The aim was to find, among 8 crystals that contain oxygen, a crystal whose elastic constant C33 equals 270.4 GPa to within 20.0 GPa. Each candidate was calculated in turn using r2SCAN+D3(BJ)-ATM in the unnamed code.

Earlier calculations provide the mean nearest-neighbour distance of each candidate. These are collected in the following table.

| candidate | structure | mean nearest-neighbour distance (Å) |
|---|---|---|
| LiAlO2 | R-3m | 1.9509 |
| LaLuSc2O6 | R3 | 2.1059 |
| SnSiO4 | P-42_1m | 1.8268 |
| SiGeO4 | P-42_1m | 1.7861 |
| Ba2TaAlO6 | P4/mmm | 2.1288 |
| ScAlO3 | R3c | 1.9064 |
| GeO2 | rutile | 1.8752 |
| SiO2 | rutile | 1.7582 |

Earlier data for crystals that contain oxygen suggest that the mean nearest-neighbour distance and the elastic constant C33 vary in opposite directions: where the mean nearest-neighbour distance is larger, the elastic constant C33 is mostly lower. The choice of candidates followed this pattern.

1. For the first candidate, LaLuSc2O6, the calculation gave 191.3 GPa.
2. The result lies below the target. The next candidate, ScAlO3, has a smaller mean nearest-neighbour distance (1.9064 Å) and gave 264.3 GPa.

As the value lies within the tolerance, this is the crystal sought, found after two runs.